The task is to find the pressure at which the mean nearest-neighbour distance of SiC (P6_3mc) reaches 1.8663 Å, within 0.0010 Å. This is determined by calculations with PBEsol in VASP. Only the settings 0, 2.5, 5, 7.5 and 10 GPa can be run.

The search starts at 0 GPa, with a result of 1.8856 Å. So far the value is too high. It is known that pressure usually brings the atoms closer together. The next setting is therefore 2.5 GPa, which gives 1.8787 Å. A linear estimate from the last two points puts the target near 7.0 GPa. The run at 7.5 GPa, the closest available setting, gives 1.8658 Å. The deviation from the target is within the tolerance, which ends the search.

The following table lists all runs in chronological order.

| pressure (GPa) | mean nearest-neighbour distance (Å) |
|---|---|
| 0 | 1.8856 |
| 2.5 | 1.8787 |
| 7.5 | 1.8658 |